The question is which of 14 crystals that contain magnesium has a formation energy of -1.038 eV/atom, within 0.080 eV/atom. I calculated the formation energy for one candidate at a time, with PBEsol in VASP. Here is the mean nearest-neighbour distance of each candidate, taken from earlier calculations.

| candidate | structure | mean nearest-neighbour distance (Å) |
|---|---|---|
| MgZnO2 | Pmmn | 2.11 |
| NaMgHBr2 | P2/m | 2.47 |
| Mg2AlPd | F-43m | 2.77 |
| Mg4Cd4Se3S5 | R3m | 2.50 |
| Mg2GaAgSe4 | Pmn2_1 | 2.47 |
| MgHgTe2 | P3m1 | 2.80 |
| MgZn2Te3 | I-4m2 | 2.66 |
| Na2MgSeS | I2_12_12_1 | 2.65 |
| Ba2MgInSiGe | Cm | 2.95 |
| MgZn4CdO6 | Cm | 1.99 |
| Mg3ZnSe4 | P-6m2 | 2.56 |
| LaMgInO4 | I4mm | 2.01 |
| LuYMgO4 | I4mm | 2.00 |
| MgCu2GeTe4 | I-4 | 2.58 |

Earlier results tell us something about crystals that contain magnesium. When the mean nearest-neighbour distance is larger, the formation energy is mostly higher too. I relied on that.

Ba2MgInSiGe came first. Its formation energy is -0.409 eV/atom.

The result is above the target. I moved to a crystal with a smaller mean nearest-neighbour distance, Mg2AlPd with 2.77 Å. It comes out at -0.398 eV/atom.

With Mg2AlPd, the rule of thumb failed. Other factors besides mean nearest-neighbour distance matter here. Since the value is above the target, we turn to Mg3ZnSe4, with a smaller mean nearest-neighbour distance of 2.56 Å. It returns -0.999 eV/atom.

That matches the target of -1.038 eV/atom. The search ends with this crystal, after three runs.